## Finding the biaxial strain in the (010) plane that gives Mg2SiGeN4 (P2_1) the wanted band gap

For Mg2SiGeN4 (P2_1), we search for the biaxial strain in the (010) plane that gives a band gap of 5.591 eV within 0.020 eV, calculating each setting with PBE0@PBE in GPAW 26.7.0. Before the calculations, all structures were relaxed with a different method, PBEsol. Keep in mind that calculations are available only at -1, -0.5, 0, +0.5 and +1 %, so the answer has to be one of these settings.

The first run, at 0 %, gives 5.549 eV.

The result falls short of the target. A second point is needed to see the trend, and at -1 % we find 5.704 eV.

Drawing a straight line through the last two results, we expect the target at about -0.27 %. The nearest setting we can use is -0.5 %, and it gives 5.628 eV.

The search ends without a match. The neighbouring settings -0.5 % and 0 % give results on either side of 5.591 eV, and both fall outside the tolerance. Of the two, -0.5 % comes closest, at 5.628 eV. Interpolating linearly between them puts the target at about -0.27 %.